Goal: find the biaxial strain in its plane at which NiICl (single layer) has a mean nearest-neighbour distance of 2.4872 Å (±0.0020 Å). All runs used PBEsol in GPAW. Runs are only available at -1.2, 0, +1.2 and +2.4 %.

First run at 0 %, result 2.5011 Å. So far the result is too high. Because stretching a crystal usually moves its atoms apart, the setting moves to -1.2 %, which gives 2.4880 Å. That meets the target of 2.4872 Å within the tolerance, so no further runs are needed.